At which biaxial strain in the (0001) plane does the density of Te (P3_121) equal 6.62 g/cm³, within 0.02 g/cm³? The question is answered by PBE+D4 calculations in CP2K 2026.2. Runs are restricted to the settings -2, -1, 0, +1 and +2 %.

The first run, at 0 %, gives 6.48 g/cm³. At this stage the result was too low. It is known that stretching a crystal usually lowers its density. Accordingly, the search moved to -2 %, where the calculated value was 6.65 g/cm³. Since the target falls between the values at -2 % and 0 %, a run is made at -1 %, which lies between these settings. It yields 6.56 g/cm³. No setting was found. The results for -2 % and -1 % enclose the target of 6.62 g/cm³ without either lying within the tolerance. A straight line between them meets the target at about -1.7 %. Of the two, -2 % gives the nearer value, 6.65 g/cm³.

All calculations described above are summarized below in chronological order.

```
strain (%)  density (g/cm³)
0                      6.48
-2                     6.65
-1                     6.56
```